Formation energy across crystals that contain hafnium: locating a wanted value

Which of 10 crystals that contain hafnium has a formation energy of -0.75 eV/atom, within 0.10 eV/atom? We answer this by calculating the formation energy with PBE in VASP 6.6.1, one candidate after the other.

We start from the mean nearest-neighbour distance of the candidates, taken from earlier calculations and collected in the table below.

```
candidate      structure  mean nearest-neighbour distance (Å)
Hf3Pt2Si3           Cmcm                               2.5302
HfWC                P3m1                               2.1907
Sr2HfTiO6           Amm2                               2.0871
HfZn2        cubic Laves                               2.7470
HfTaO4              R-3m                               2.1778
Hf4Si3GeO16        P-43m                               1.7060
Hf2NbSe6            Immm                               2.7349
ZrHfGe2O8             Cm                               1.9503
HfNbSi2O8          P-4m2                               1.8828
BaCaZrHfO6          Pmmm                               2.2491
```

The search is guided by a trend seen in earlier results for crystals that contain hafnium. Those with a larger mean nearest-neighbour distance mostly also have a higher formation energy.

For the first candidate, Hf3Pt2Si3, the calculation gives -1.00 eV/atom. Too low, so we choose a larger mean nearest-neighbour distance. The next candidate is Hf2NbSe6 (2.7349 Å), which gives -0.73 eV/atom. That settles it after two runs: this crystal is the one we were looking for.